Goal: a surface energy of 2.844 J/m² (within 0.010 J/m²) for ZrHfTiN3 (P3m1), reached by changing the thickness of a film with (11-20) faces. Calculations were done with r2SCAN in the unnamed plane-wave code. Only the settings 4.7, 6.3, 7.8 and 9.4 Å were available for the runs.

A first run was made at 4.7 Å and gave 2.961 J/m². After the first run at the end of the range gave too high a value, the only settings left were on one side of it. We ran 7.8 Å next. The result was 2.839 J/m². That result met the target of 2.844 J/m², and no further runs were made.